**Screening of crystals that contain ruthenium for a target Debye temperature**

Which of 12 crystals that contain ruthenium has a Debye temperature of 265.7 K, within 10.0 K, is determined by calculating the Debye temperature for one candidate at a time with PBEsol in Quantum ESPRESSO 7.5.

Values of volume per atom from earlier calculations are available for all candidates. They are given below.

| candidate | structure | volume per atom (Å³) |
|---|---|---|
| NbRuBi | half-Heusler | 20.2 |
| ZrRu | CsCl type | 16.9 |
| LaRu3B2 | P6/mmm | 13.3 |
| Al2Ru | I4/mmm | 13.7 |
| Nb2FeRuSb2 | P-4m2 | 18.1 |
| Ba2RuH6 | Fm-3m | 14.0 |
| LaRu2Si2 | I4/mmm | 17.4 |
| LaYRu4Si4 | Cmmm | 16.8 |
| PtRu | P4/mmm | 14.1 |
| IrRu | P-3m1 | 13.7 |
| IrRu | WC type | 13.7 |
| PdRu3 | Cu3Au type | 13.6 |

A trend is known from earlier results for crystals that contain ruthenium: a larger volume per atom mostly goes with a lower Debye temperature. It is applied here to guide the choice.

1. A value of 462.0 K is calculated for the first candidate, LaRu3B2.
2. As the last value lies above the target, Nb2FeRuSb2, with a larger volume per atom of 18.1 Å³, follows. It yields 372.5 K.
3. With the result too high, NbRuBi is calculated next, as its volume per atom of 20.2 Å³ is larger. The value obtained is 265.1 K.

The crystal sought is thereby found, and no further candidates are examined.